Ti2SnPb3O9 (Cm): locating the strain along [001] under uniaxial stress that yields a chosen density

Target for this series: a density of 7.531 g/cm³ for Ti2SnPb3O9 (Cm), within 0.009 g/cm³, by adjusting the strain along [001] under uniaxial stress. Calculations are done with PBE in VASP 6.6.1. Only the settings -3, -2, -1 and 0 % were available for the calculations.

Starting at 0 %, the calculation yielded 7.418 g/cm³. The present result is too low, and because stretching a crystal usually lowers its density, the appropriate side of the range is clear. The next run, at -1 %, returned 7.472 g/cm³. According to a linear estimate based on the last two runs, the target lies at about -2.1 %. The nearest possible setting is -2 %, and it gave 7.533 g/cm³. This result falls within the accepted tolerance around the target of 7.531 g/cm³. No further setting was tested.